The question here is at which biaxial strain in the (0001) plane the volume per atom of WN (WC type) comes within 0.01 Å³ of 9.68 Å³. I answered it with LDA calculations in SIESTA 5.4.2. I can only run the calculation at the following settings: -2.25, -1.5, -0.75 and 0 %.

The first run, at 0 %, gives 9.95 Å³. The current value is too high. From physics, stretching a crystal usually gives it more volume. The next setting is therefore -0.75 %, and there the value is 9.87 Å³. Drawing a straight line through the last two points puts the target at about -2.53 %. At -2.25 %, the closest available setting, the result is 9.68 Å³. This is within the tolerance, so I ended the search here.